A target heat capacity at 300 K among crystals that contain palladium

Suppose we want a crystal with a heat capacity at 300 K of 23.14 J/(K·mol of atoms), give or take 0.20 J/(K·mol of atoms), among 16 crystals that contain palladium. We calculate the heat capacity at 300 K of the candidates one by one with PBEsol, using VASP.

We begin with what earlier calculations tell us: the mean nearest-neighbour distance of every candidate, shown in the table below.

| candidate | structure | mean nearest-neighbour distance (Å) |
|---|---|---|
| PdPtAs4 | P2_1/c | 2.45 |
| LuPd3 | Cu3Au type | 2.83 |
| BaPdAs | P-6m2 | 2.80 |
| TaPdSi | Pnma | 2.48 |
| LuInPd2 | Heusler | 2.87 |
| MgPdSb | half-Heusler | 2.71 |
| Li3ScPd4 | Im-3m | 2.63 |
| Ag3Pd | Cu3Au type | 2.83 |
| CsRbPdC2 | P3m1 | 2.19 |
| Au3Pd | Cu3Au type | 2.85 |
| Cs2PdC2 | P-3m1 | 2.22 |
| LiAl2Pd | Heusler | 2.62 |
| LuPd2Sn | Heusler | 2.87 |
| ScPd | CsCl type | 2.83 |
| YPd3 | Cu3Au type | 2.87 |
| ZrPdSi | half-Heusler | 2.61 |

Among crystals that contain palladium, earlier results show that the heat capacity at 300 K is mostly higher when the mean nearest-neighbour distance is larger. This guided which candidate we tried. First we calculate BaPdAs, which gives 25.01 J/(K·mol of atoms). That is too high. The next candidate should have a smaller mean nearest-neighbour distance, so we choose TaPdSi, with 2.48 Å, and obtain 23.20 J/(K·mol of atoms). So this is the crystal that was sought, and the search ends at this point.